Tuning the product of resistivity and mean free path of La (hcp) by pressure

Goal: a product of resistivity and mean free path of 7.0 ×10⁻¹⁶ Ω m² for La (hcp), within 0.1 ×10⁻¹⁶ Ω m², by choice of pressure. The runs are done with r2SCAN in VASP 6.6.1. The calculations can be set up for the following settings and no others: 0, 2, 4 and 8 GPa.

The first run, at 0 GPa, gives 9.6 ×10⁻¹⁶ Ω m².
The first result, taken at an end of the range, was too high. This leaves only one direction open. Running with 2 GPa gives 9.4 ×10⁻¹⁶ Ω m².
Still on the same side of the target, we go on to 8 GPa. This gives 7.0 ×10⁻¹⁶ Ω m².
The value is close enough to the target, so the search ends after three runs.